### Finding the biaxial strain in the (001) plane that gives HfTi7Si7Ge (Pm) a desired volume per atom

Calculations with r2SCAN in VASP 6.6.1 are used to determine the biaxial strain in the (001) plane at which HfTi7Si7Ge (Pm) reaches a volume per atom of 15.550 Å³, allowing a deviation of 0.050 Å³. Calculations are available only at 0, +1.5, +3 and +4.5 %, so the answer can be given only in terms of these settings.

The search begins at 0 %, where the calculation yields 15.201 Å³. The present value is too low. Given that stretching a crystal usually gives it more volume, the appropriate step is towards +3 %, and the run at that setting returned 15.879 Å³. Drawing a straight line through the two most recent runs places the target at roughly +1.5 %, so the next run is made at the nearest available setting, +1.5 %, and gives 15.541 Å³. With this value inside the tolerance, the search is complete, having taken three runs in total.

The runs described above are collected in the table below, in the order in which they were carried out.

```
strain (%),volume per atom (Å³)
0,15.201
3,15.879
1.5,15.541
```